We look for the biaxial strain in the (0001) plane that brings the mean nearest-neighbour distance of CuSe (P6_3/mmc) to 2.3161 Å, within 0.0040 Å, using LDA calculations in CP2K. We can compute the crystal only at -2.4, -1.2, 0, +1.2 and +2.4 %.

The search opens at 0 % with a result of 2.3349 Å.

The current value is too high. It is known that stretching a crystal usually moves its atoms apart, so the search shifts to -1.2 % and finds 2.3137 Å. The value falls inside the tolerance around the target, which ends the search after two runs.